Searching crystals that contain silicon for a target density of states near the Fermi level

Among 12 crystals that contain silicon, the aim is to find one whose density of states near the Fermi level equals 0.381 states/eV per atom to within 0.020 states/eV per atom. Candidates are calculated one after another with PW91 in Elk. Structural relaxation preceded these calculations and was performed with PBEsol. Each candidate's mean atomic mass is known in advance and appears in the following table.

| candidate | structure | mean atomic mass (u) |
|---|---|---|
| Si2GeC | P-4m2 | 35.2 |
| TiSi | Pnma | 38.0 |
| PtIrSiGe | P4mm | 122.0 |
| NiSi2 | fluorite | 38.3 |
| Be2Si | antifluorite | 15.4 |
| Ca3SiN | Pm-3m | 32.5 |
| TaSiC2 | P6_3mc | 58.3 |
| SrAlSi | P-6m2 | 47.6 |
| Si3C | P-4m2 | 24.1 |
| SrAl2Si2 | P-3m1 | 39.6 |
| TiSiGe | Fdd2 | 49.5 |
| BaAlSi | P-6m2 | 64.1 |

Earlier results for crystals that contain silicon show that those with a higher mean atomic mass mostly have a higher density of states near the Fermi level. This guides the choice of candidates.

The search starts with Be2Si, whose density of states near the Fermi level comes out as 0.136 states/eV per atom.

This result is too low, so the next candidate has a higher mean atomic mass: TiSiGe, with 49.5 u. It gives 0.364 states/eV per atom.

The crystal therefore meets the requirement, and no further candidate is examined.